Which crystal to pick among crystals of the CdI2 type for a target maximum zone-centre phonon frequency without LO shift

We looked for a crystal among 10 crystals of the CdI2 type whose maximum zone-centre phonon frequency without LO shift is 241 cm⁻¹, within 6 cm⁻¹, calculating one candidate at a time using LDA in VASP. For each candidate the mean atomic mass is already known. It is listed here.

```
candidate  mean atomic mass (u)
ZrS2                         52
MnNi2                        57
ZrSe2                        83
Ag2Au                       138
SnSe2                        92
PtSe2                       118
HfSe2                       112
ZrTe2                       115
Li2H                          5
In2Au                       142
```

Among crystals of the CdI2 type, a higher mean atomic mass has mostly gone with a lower maximum zone-centre phonon frequency without LO shift in earlier results, and the search uses this.

The first candidate is MnNi2, whose maximum zone-centre phonon frequency without LO shift comes out at 297 cm⁻¹. Above the target, so the search turns to a higher mean atomic mass. For SnSe2, with a mean atomic mass of 92 u, the result is 241 cm⁻¹. That settles it. This crystal is the one looked for, after two runs in total.